The question was what pressure brings the minimum direct gap of HfWO5 (I4mm) to 3.514 eV, give or take 0.010 eV. I searched for the answer with GLLB-SC in GPAW. All structures had been relaxed with PBE first, and I used them as they were. I can't choose the setting freely. The runs can be done at 0, 2.5, 5 and 10 GPa and at no other values.

At 10 GPa, the first result was 3.736 eV. The value from my first run was too high, and that run had used the last setting available in that direction. That left one side only, so I tried 5 GPa and got 3.575 eV. A straight line through the last two runs reaches the target at about 3.1 GPa. The nearest setting I could use was 2.5 GPa, and it gave 3.509 eV. That falls within the tolerance, so I did not need further runs. It took three runs in all.